The question addressed here is at which pressure the mean nearest-neighbour distance of CuSbS2 (R3m) reaches 2.3259 Å, within 0.0040 Å, and it is answered by r2SCAN calculations in VASP. Calculations are available only at 0, 2, 4 and 8 GPa, so the answer can be given only in terms of these settings.

A first calculation at 2 GPa gives a value of 2.3363 Å. It is established that pressure usually brings the atoms closer together. As the value found up to this point is too high, the search continued at 4 GPa, where the calculation gave 2.3147 Å. At this point the search stops without success. The results for 2 GPa and 4 GPa enclose the target of 2.3259 Å, yet these neighbouring settings both miss the tolerance. Of the two, 2 GPa comes closest with 2.3363 Å, and a linear estimate between them puts the target at approximately 3.0 GPa.